A set formation energy sought among crystals of space group Imm2

Task: find which of 9 crystals of space group Imm2 had a formation energy of -2.61 eV/atom, within 0.07 eV/atom. The formation energy was calculated with PBEsol in Quantum ESPRESSO 7.5, one candidate at a time.

For each candidate the mean nearest-neighbour distance had been calculated before. The table gives these values.

| candidate | mean nearest-neighbour distance (Å) |
|---|---|
| BaSrPb2O6 | 2.2470 |
| Al3CoCu3 | 2.4752 |
| In5P3N2 | 2.3110 |
| TaNb5N6 | 2.2097 |
| AlIn2SbAs2 | 2.5984 |
| Ti2SiGeO8 | 1.8394 |
| RuRe3 | 2.6810 |
| AlB2P2N | 1.8694 |
| GaInBAs3 | 2.3336 |

Among crystals of space group Imm2, a larger mean nearest-neighbour distance had mostly gone with a higher formation energy in earlier results. The search was steered by this.

1. First candidate: AlB2P2N. Its formation energy came out as -0.39 eV/atom.
2. To bring the value down toward the target, a smaller mean nearest-neighbour distance was tried: Ti2SiGeO8, at 1.8394 Å, which gave -2.65 eV/atom.

The value fell within the tolerance, so the search ended with this crystal.